This part of the report searches for the biaxial strain in the (0001) plane that gives Al3AsP2 (P3m1) a density of 2.808 g/cm³, within 0.005 g/cm³, based on calculations with SCAN in GPAW. Only the settings 0, +0.8, +1.6 and +2.4 % were available for the runs.

The search begins at 0 %, where the result is 2.839 g/cm³. It is known that stretching a crystal usually lowers its density. As the current value was too high, this pointed towards +1.6 %, and that run returned 2.772 g/cm³. A linear estimate from the last two runs puts the target near +0.74 %, so I chose the nearest available setting, +0.8 %, where the result is 2.806 g/cm³. This value is sufficiently close to the target, and so no further runs were needed.